# Finding the right pressure for a chosen phonon-limited resistivity at 300 K in Nb2AlC (P6_3/mmc)

The task is to find the pressure at which Nb2AlC (P6_3/mmc) has a phonon-limited resistivity at 300 K of 14.7 μΩ cm, within 0.1 μΩ cm, using PBEsol calculations in the unnamed code. The calculations can only be run at a fixed set of settings: 0, 2, 4 and 6 GPa.

The search opens at 0 GPa, with a result of 16.3 μΩ cm. With the first run at a limit of the range and its value too high, the remaining candidates all lie on one side. Trying 2 GPa next gives 15.5 μΩ cm. A linear estimate puts the target at about 4.0 GPa. With 4 GPa as the closest available setting, the calculation returns 14.7 μΩ cm. Close enough: the search is complete.